# Finding the share of Pt replaced by Ir that gives Pt5SiSb (P4/mmm) the wanted lattice parameter a

I wanted to find the share of Pt replaced by Ir at which Pt5SiSb (P4/mmm) had a lattice parameter a of 3.9297 Å, to within 0.0006 Å, and ran LDA calculations in VASP to find it. The set of settings open to calculation was 0, 5, 10 and 20 %, and nothing else.

I started at 20 %, which gave 3.9415 Å. The result from the first run, made at an end setting, was too high. Because no setting existed past that end, the search could only continue in one direction, and 5 % gave 3.9333 Å.

That moved in the right direction but fell short, so I went further, to 0 %, which gave 3.9297 Å. Since that was close enough to 3.9297 Å, no further runs were needed.